Selection from crystals of space group R3m that contain sulfur by minimum direct gap

Calculations with PBEsol in SIESTA 5.4.2 are performed on one candidate at a time to find which of 12 crystals of space group R3m that contain sulfur has a minimum direct gap of 1.654 eV, within 0.080 eV. For each candidate, the formation energy obtained in earlier calculations is given in the table below.

```
candidate   formation energy (eV/atom)
CdHgS2                          -0.489
Zn4TeSeS2                       -0.576
Zn4HgS5                         -0.623
ZnAlAsS                         -0.595
ZnS                             -0.907
MgZn4PbS6                       -0.757
Mg2Cd3SeS4                      -0.938
Mg4CdS5                         -1.293
CdSnS2                          -0.452
Sn4TeS7                         -0.417
MgSnSeS                         -0.914
Zn4PbS5                         -0.681
```

The choice of candidates was guided by earlier results for crystals of space group R3m that contain sulfur, according to which those with a higher formation energy mostly show a smaller minimum direct gap. For CdSnS2, the first crystal calculated, the minimum direct gap comes out as 1.302 eV. This result is too low, so a crystal with a lower formation energy is taken next: Zn4TeSeS2, with a formation energy of -0.576 eV/atom. It gives 0.312 eV. The rule of thumb is not borne out by Zn4TeSeS2, whose result lies further from the target. Factors other than the formation energy are evidently involved, and further candidates are calculated. To raise the result, a crystal with a lower formation energy is selected: Mg2Cd3SeS4 (-0.938 eV/atom). Its calculation yields 1.679 eV. This crystal meets the target within the tolerance and is thus the one being looked for.